**Searching crystals with the rock-salt structure for a crystal of given longitudinal speed of sound**

Among 10 crystals with the rock-salt structure, find one with a longitudinal speed of sound of 10.516 km/s (tolerance 0.100 km/s). Calculations: MACE-MPA-0 in MACE, one candidate per run.

For all candidates the mean atomic mass is known already:

```
candidate,mean atomic mass (u)
TiC,30
NiH,30
GeSe,76
SnSe,99
LaBi,174
InP,73
ZnTe,96
BAs,43
PdS,69
NdSe,112
```

Among crystals with the rock-salt structure, those with a higher mean atomic mass have mostly had a lower longitudinal speed of sound in earlier results. That guides which candidate to try. Starting with BAs: 6.748 km/s. As the value fell short of the target, TiC, whose mean atomic mass is lower at 30 u, was calculated next and gave 10.572 km/s. So this one matches 10.516 km/s, and the search ends here.